# Searching crystals that contain zinc for a target transverse speed of sound

Target: a transverse speed of sound of 2.708 km/s ± 0.080 km/s, among 12 crystals that contain zinc. Each transverse speed of sound is calculated individually with PBEsol in VASP. The table below lists the known mean atomic mass for every candidate.

| candidate | mean atomic mass (u) |
|---|---|
| Zn3Cd2Se2S3 (R3m) | 68 |
| ZnMoN2 (P6_3/mmc) | 47 |
| Zn4InAs3 (P4/mmm) | 75 |
| MgSc4ZnSe8 (F-43m) | 64 |
| ZnCd2S3 (P3m1) | 64 |
| Li4ZnCd3As4 (P-43m) | 61 |
| Zn3Cd3SeS5 (P3m1) | 64 |
| MgZn2Te3 (I-4m2) | 90 |
| ZnBeHgTe3 (P3m1) | 110 |
| MgZnGe2O6 (R3) | 33 |
| Zn3TeSeS (Imm2) | 72 |
| ZnCd2SeS2 (P3m1) | 72 |

Previous results for crystals that contain zinc show mean atomic mass and transverse speed of sound moving in opposite directions in most cases, with a higher mean atomic mass usually paired with a lower transverse speed of sound. This guides the selection.

The first candidate is Zn4InAs3, with a transverse speed of sound of 1.451 km/s.

The value falls short. MgZnGe2O6, with a lower mean atomic mass of 33 u, is tried next and gives 3.821 km/s.

From a linear estimate, the target lies at a mean atomic mass of about 53 u. Among the candidates left, ZnMoN2 is closest with 47 u, giving 3.749 km/s.

Too high. The next candidate, Zn3TeSeS, has a higher mean atomic mass of 72 u and gives 2.327 km/s.

That is too low, so a crystal with a lower mean atomic mass comes next: Li4ZnCd3As4, with a mean atomic mass of 61 u. It gives 2.576 km/s.

Status: no hit. The results collected so far and the search rule narrow the mean atomic mass of the wanted crystal to between 47 u and 61 u. None of the candidates not yet run lies inside this window. The closest value was 2.576 km/s, for Li4ZnCd3As4.